### A crystal with a chosen density, picked from crystals of space group Fm-3m

Among 10 crystals of space group Fm-3m, which one has a density of 1.377 g/cm³, within 0.200 g/cm³? PBE calculations in VASP are run for one candidate at a time. Candidates and their known mean atomic mass:

```
candidate  mean atomic mass (u)
BeSe3                      61.5
ZnS7                       36.2
Mg                         24.3
Ba3Mo                     127.0
Ge3P4                      48.8
SrBr3                      81.8
Sn3H                       89.3
NbAl6W                     54.8
HgH3                       50.9
Al3W                       66.2
```

Among crystals of space group Fm-3m, those with a higher mean atomic mass mostly have a higher density. The search uses this. The first candidate is HgH3. Its density is 8.344 g/cm³. Above the target. A lower mean atomic mass is needed, so ZnS7 comes next, with 36.2 u. Its result is 3.613 g/cm³. A straight line through the last two results puts the target at a mean atomic mass of about 29.3 u. Of the candidates left, Mg comes nearest, with 24.3 u. It gives 1.434 g/cm³. This crystal meets the target. Done.